The aim is to set the pressure so that ZnSe (zinc blende) reaches a minimum direct gap of 1.286 eV, to within 0.006 eV. Calculations with PBEsol in GPAW are used for this. Bear in mind that the runs are limited to 0, 0.5, 1 and 2 GPa.

To begin, we take 0 GPa. This yields 1.255 eV.
The first setting was the outermost one available. Its value was too low. So the remaining choices all lie on one side. We try 1 GPa next and obtain 1.314 eV.
A straight line through the last two runs reaches the target at about 0.53 GPa. The nearest setting available is 0.5 GPa. It gives 1.285 eV.
That lies within the tolerance. The search is complete after three runs.

Here are all the runs from this section, listed in the order they were made.

```
pressure (GPa)  minimum direct gap (eV)
0                                 1.255
1                                 1.314
0.5                               1.285
```